At what share of Si replaced by Ge does the Debye temperature of SiC (zinc blende) reach 1142 K, within 20 K? This is determined by calculations with PBEsol in VASP. The available settings are limited to 0, 25, 50, 75 and 100 %, and no runs can be made at other values.

The initial run at 25 % gives a value of 991 K. Too low. With one run only, the direction is unclear, and a second run at 75 % is made. It yields 796 K.

The last step led away from the target. Turning to the other side, the run at 0 % gives 1147 K. This value meets the tolerance, and no further runs are needed. An interpolation between the runs places the exact target of 1142 K at about 0.8 %.